This work finds, by SevenNet-0+D3(BJ) calculations with SevenNet, the biaxial strain in the (001) plane for which the mean nearest-neighbour distance of Zn5HgSe2S4 (Cm) equals 2.3862 Å to within 0.0005 Å. Within this study, simulations are restricted to 0, +0.5, +1 and +1.5 %.

Starting from 0 %, the result is 2.3753 Å. The value so far is too low. Since stretching a crystal usually moves its atoms apart, the next run uses +0.5 % and gives 2.3791 Å. The linear estimate from the last two runs is about +1.43 %. At +1.5 %, nearest to it, the result is 2.3859 Å. This value is within the tolerance, and the search stops here after three runs.